Which strain along [111] under uniaxial stress gives BP (zinc blende) a mean nearest-neighbour distance of 1.975 Å, within 0.001 Å? Runs with GFN1-xTB in tblite 0.8.0 are used to find it. Runs are available only at -1.5, -1, -0.5 and 0 %.

At 0 %, the first run gives 1.981 Å. So far the result is too high. Because stretching a crystal usually moves its atoms apart, the search moved to −0.5 %. That run gave 1.975 Å. This is within the tolerance of the target, so the search stops.